The aim was to find the share of Pb replaced by Al at which the mean nearest-neighbour distance of Pb (fcc) reached 3.13 Å, within 0.03 Å. This was determined by calculations with EAM in LAMMPS 22 Jul 2025. Only the settings 0, 25, 50, 75 and 100 % were open to calculation.

The run at 0 % came first and gave 3.50 Å. At the outermost setting, the first run had returned a value above the target. The search continued on the one remaining side with 50 %, which gave 3.23 Å. A linear estimate from the last two runs gave about 69 %, and the calculation was therefore made at 75 %, the nearest setting, yielding 3.12 Å. With this value inside the tolerance, the search was complete after three runs.